The question is at which biaxial strain in the (001) plane the volume per atom of Hf2Ti3C2N3 (I4/mmm) reaches 11.301 Å³, within 0.020 Å³. I answer it with PET-OMat-S calculations in UPET 0.3.1. The set of settings I can compute is fixed to 0, +0.8, +1.6 and +2.4 %, and no other setting can be checked.

I begin with a run at 0 % and obtain 10.892 Å³. The last run left the value too low. Given that stretching a crystal usually gives it more volume, the next setting should be +1.6 %. With it I get 11.170 Å³. Drawing a straight line through the last two runs puts the target at roughly +2.35 %. I take +2.4 %, the nearest available, and get 11.312 Å³. That meets the target of 11.301 Å³ within the tolerance, and the search ends after three runs.